Calculations with PBEsol in GPAW 26.7.0 were used to find at which share of Ag replaced by Na the lattice parameter a of AgBr (rock salt) came to 5.9295 Å, within 0.0100 Å. Calculations could be carried out only at 0, 50, 75 and 100 %.

At 0 %, the starting point, the result was 5.6801 Å. The first run, at an extreme setting, had fallen short of the target. With only one direction open, 50 % came next. Its result was 5.7701 Å. The last step had gone the right way but not far enough, so the next run was made further on, at 75 %. It gave 5.8362 Å. Since the previous step had not gone far enough, the next run went on to 100 %. It gave 5.9263 Å. The result lay within the tolerance around the target of 5.9295 Å, so no further run was made.